## Finding the share of Ca replaced by Sr that gives Ca2ZnN2 (I4/mmm) a chosen entropy at 298 K

Using PBEsol in VASP 6.6.1, we look for the share of Ca replaced by Sr that brings the entropy at 298 K of Ca2ZnN2 (I4/mmm) to 27.7 J/(K·mol of atoms), within 0.3 J/(K·mol of atoms). Runs are available at 0, 25, 50, 75 and 100 % and at no other setting, so the answer must be one of these.

We begin at 25 %, which gives 24.8 J/(K·mol of atoms).

We fall short of the target, but one point does not tell us which way to move. A second run at 0 % gives 22.9 J/(K·mol of atoms).

The last step goes the wrong way, so we try 50 %, on the other side. It gives 26.3 J/(K·mol of atoms).

The last two runs, joined by a straight line, put the target at about 71 %. We take 75 % as the nearest setting and find 27.6 J/(K·mol of atoms).

The result matches 27.7 J/(K·mol of atoms) within the tolerance, which ends the search.